Using r2SCAN in VASP 6.6.1, the biaxial strain in the (0001) plane is varied until the mean nearest-neighbour distance of ScInO3 (R32) lies within 0.002 Å of 2.092 Å. The available settings were limited to -1, 0, +1 and +2 %.

A first run is made at 0 % and gives 2.103 Å.

It is known that stretching a crystal usually moves its atoms apart. With the current value too high, this points to -1 %, and the result there is 2.093 Å. That result lies close enough to 2.092 Å, so no further run is needed.